This entry records a search among 12 crystals that contain copper for one with a density of 15.3 g/cm³, to within 0.2 g/cm³. Candidates are calculated one after another using LDA in SIESTA. The mean atomic mass is already known for every candidate and is listed below.

```
candidate,mean atomic mass (u)
HfTiCuP3 (Pmm2),64
NiCu2Ag (P-3m1),73
Cu2AuI3 (P3m1),117
ZnCuO2 (P3m1),40
AlCu2 (I4/mmm),51
Cu2AuCl3 (P3m1),72
Cu2ZnSnS4 (Ama2),55
NaCu2 (cubic Laves),50
AlCuSb4Te8 (C2/m),114
CuW (P4/nmm),124
Al2CuGeTe5 (P3m1),92
ZrZnCu2 (Heusler),71
```

The choice is guided by a trend seen in earlier results for crystals that contain copper: where the mean atomic mass is higher, the density is mostly higher as well. Starting with NiCu2Ag, the result was 10.1 g/cm³. Too low. Following the rule of thumb, CuW was chosen next for its higher mean atomic mass of 124 u, and it gave 15.3 g/cm³. This identifies the crystal in question, and no further candidates were examined.